Finding a target Young's modulus among crystals that contain tin

My aim was to find a crystal among 11 crystals that contain tin with a Young's modulus of 95.5 GPa, allowing a deviation of 5.0 GPa. Each candidate was calculated separately with PBEsol in CP2K.

I started from earlier calculations of the mean nearest-neighbour distance, which I collected for all candidates in this table:

```
candidate	mean nearest-neighbour distance (Å)
AuSn (Cmmm)	3.04
SiSn (P-3m1)	2.57
Ni2AgSn (Heusler)	2.66
GeSn (Pmma)	2.64
TaCoSn (half-Heusler)	2.57
SnPb (P4/mmm)	3.48
SrSnPCl (R3m)	2.84
ZnSnO3 (R32)	2.05
Si4GeSn3 (Pm)	2.47
GeSnTeS (R3m)	2.84
CdSnO3 (R-3)	2.11
```

Since earlier results for crystals that contain tin show that a larger mean nearest-neighbour distance mostly means a lower Young's modulus, I used the mean nearest-neighbour distance to decide where to look next.

I started with AuSn, which gave 23.8 GPa. Since the result was below the target, I moved to a smaller mean nearest-neighbour distance and tried SiSn (2.57 Å), which gave 50.0 GPa. Because the result was too low, I looked for a smaller mean nearest-neighbour distance and chose CdSnO3 at 2.11 Å. I got 117.0 GPa. To bring the result down, I went to Si4GeSn3, which has a larger mean nearest-neighbour distance (2.47 Å). Its result was 92.6 GPa. I took this crystal as the answer, having made four runs.